For SrO (rock salt), the aim is a linear thermal expansion coefficient at 300 K of 12.7 ×10⁻⁶/K within 0.3 ×10⁻⁶/K, reached by varying the pressure. The runs use PBEsol in Quantum ESPRESSO. Calculations are available only at the settings 0, 3, 6, 9 and 12 GPa.

Starting at 3 GPa, the calculation returns 10.5 ×10⁻⁶/K. To learn which way to move from a value below the target, a second calculation is carried out at 9 GPa. It gives 7.7 ×10⁻⁶/K.

A linear estimate from the last two results places the target near -1.7 GPa. The closest setting available, 0 GPa, yields 12.8 ×10⁻⁶/K. This value lies within the tolerance of the target, so the search stops here.

All runs described above appear in the table below, in the order of their execution.

| pressure (GPa) | linear thermal expansion at 300 K (×10⁻⁶/K) |
|---|---|
| 3 | 10.5 |
| 9 | 7.7 |
| 0 | 12.8 |